Question: which biaxial strain in the (001) plane brings the volume per atom of Na2HgO2 (I4/mmm) to 15.796 Å³, within 0.090 Å³? Method: PBE+D3 in CP2K. Calculations can be run at -4.5, -3, -1.5 and 0 % and at no other settings.

The search starts at 0 %. The result there is 15.959 Å³. The last result was too high. The choice of the next setting follows from the fact that stretching a crystal usually gives it more volume. That setting is -3 %. It yields 15.112 Å³.

The target is bracketed by -3 % and 0 %. A run at -1.5 %, inside that range, gives 15.529 Å³. The results for -1.5 % and 0 % lie on either side of 15.796 Å³. These two settings are neighbours, so nothing lies between them. Neither is close enough. 0 % comes closest, with 15.959 Å³. Interpolating in a straight line gives about -0.6 %.

Runs, in the order performed:

| strain (%) | volume per atom (Å³) |
|---|---|
| 0 | 15.959 |
| -3 | 15.112 |
| -1.5 | 15.529 |